Which pressure gives Ge4TeSe3 (R3m) a maximum zone-centre phonon frequency without LO shift of 154.2 cm⁻¹, within 2.0 cm⁻¹? This is determined with PBEsol in GPAW. No settings other than 0, 2, 4 and 8 GPa are available for runs.

The first run, at 0 GPa, gives 143.4 cm⁻¹. The result of the first run, made at an end of the range, is too low. Only settings on one side are left, and 2 GPa comes next, giving 154.1 cm⁻¹. This meets the target within the tolerance. The search ends after two runs.